Using SCAN+rVV10 in VASP, we look for the biaxial strain in the (0001) plane at which the band gap of LaCuO2 (R-3m) equals 2.81 eV to within 0.02 eV. For this question the available settings are -2.4, -1.2, 0, +1.2 and +2.4 %. Intermediate values cannot be run.

A first run at +2.4 % yields 2.55 eV. Since the first run, at the very edge of the range, fell short of the target, the search could only move one way. The run at 0 % followed and returned 2.81 eV. The result lies within the tolerance, which completes the search after two runs.